The task is to pick from 12 crystals that contain oxygen the one whose electronic permittivity is 6.726, to within 0.100. Each candidate in turn is calculated with PBE, using VASP.

The table below shows the minimum direct gap of each candidate, as found in earlier calculations.

```
candidate         minimum direct gap (eV)
BPO4 (I-4)                            7.4
KIO4 (I4_1/a)                         2.4
LaYO3 (P2_1/m)                        4.1
MgZnGe2O6 (R3)                        2.8
LaScAl2O6 (Imm2)                      3.7
Li8Te3O (Pm-3m)                       1.7
LuYAl2O6 (R32)                        5.3
NbAsO4 (Cmcm)                         1.4
CaSnB2O6 (R-3)                        4.0
Ta2O5 (Cmmm)                          2.8
CaTiO3 (I4/mcm)                       2.3
BaSrHfSnO6 (I-4)                      3.8
```

For crystals that contain oxygen, earlier results show that a larger minimum direct gap mostly goes with a lower electronic permittivity. This guides the choice.

MgZnGe2O6 is tried first. Its electronic permittivity is 4.047.

Since the value is too low, the next candidate has a smaller minimum direct gap. That is NbAsO4, with 1.4 eV. Its result is 6.657.

This crystal fits. No further candidate is needed.